### Finding the pressure at which PtIr (C2/m) reaches a target volume per atom

This search targets a volume per atom of 14.637 Å³ (within 0.020 Å³) for PtIr (C2/m) by varying the pressure. All runs use PBE in CP2K. I could only run calculations at 0, 2, 4, 6 and 8 GPa, so the answer is restricted to these settings.

I begin at 0 GPa, where I find 15.019 Å³.

At this point my result was too high. It is known that pressure lowers the volume per atom, so the next setting I chose was 2 GPa, and it yielded 14.921 Å³.

From a linear estimate based on the last two runs, I expect the target near 7.8 GPa. I run the closest available setting, 8 GPa, and obtain 14.648 Å³.

The result agrees with 14.637 Å³ within the tolerance, which concluded the search. In total I made three runs.